The lattice parameter a of InP (rock salt) is to be brought to 5.5101 Å, within 0.0200 Å. The required share of In replaced by Ga is found by runs with r2SCAN, done in VASP. The runs are limited to 0, 25, 50, 75 and 100 %.

At 100 %, a first value of 5.1123 Å is obtained. Too low a value was returned by the first run. That run had been made at an extreme setting. For this reason the remaining candidates all lie on one side, and 75 % is taken next. The result is 5.2278 Å. A straight line through the last two runs reaches the target at about 14 %. The nearest available setting is 25 %. It gives 5.4182 Å. The last two runs are joined by a straight line. It meets the target at about 1 %. At 0 %, the nearest setting, 5.4968 Å is found. The tolerance is met, so no further runs are needed.